This section looks for the biaxial strain in the (001) plane that brings the strain normal to the plane of Ta3N5 (Cmcm) to 0.6 % within 0.1 %. Each run is a PBE calculation in VASP. The settings we are able to run are -1.6, -0.8, +0.8 and +1.6 %, and no others.

We start at +1.6 % and get -1.1 %. A value that is too low has to be corrected, and because a crystal that is stretched in a plane usually gets thinner across it, the correction means going to +0.8 %. That run gives -0.6 %. From the last two runs, a linear estimate puts the target at roughly -1.12 %. We run at -0.8 %, as close as we can get, and obtain 0.6 %. That is close enough to 0.6 %, and the search ends after three runs.